Searching crystals that contain cadmium for a target band gap

The question is which of 10 crystals that contain cadmium has a band gap of 0.28 eV, within 0.03 eV. We calculate the band gap one candidate at a time with LDA in Quantum ESPRESSO. We did not relax the structures in this step. That had already been done with r2SCAN. Here is the known mean atomic mass for every candidate.

```
candidate,mean atomic mass (u)
GaCd2AgSe3S (Cm),83.9
Al4CdAs4S (R3m),55.2
Mg3Cd3Te5Se (P3m1),93.9
ZnCdHg2Se2S2 (Pmm2),100.1
Cd2TeSe (P3m1),107.8
ScInCd2O5 (P6_3/mmc),51.6
Cd5Se4S (R3m),91.0
Cd2TeS (Cm),96.1
Zr5CdPb3 (P6_3/mcm),132.2
ZnCd2HgS4 (P1),77.4
```

Within crystals that contain cadmium, the band gap is mostly smaller when the mean atomic mass is higher, based on earlier results. We lean on that here.

We start with Al4CdAs4S. Its band gap is 1.32 eV. Too high. Next is ZnCdHg2Se2S2, whose mean atomic mass is higher at 100.1 u, and it gives 0.00 eV. Linear estimate from the last two results: a mean atomic mass of about 90.6 u. Among the candidates left, Cd5Se4S is closest (91.0 u) and gives 0.27 eV. This crystal fits the requirement, which wraps up the search after three runs.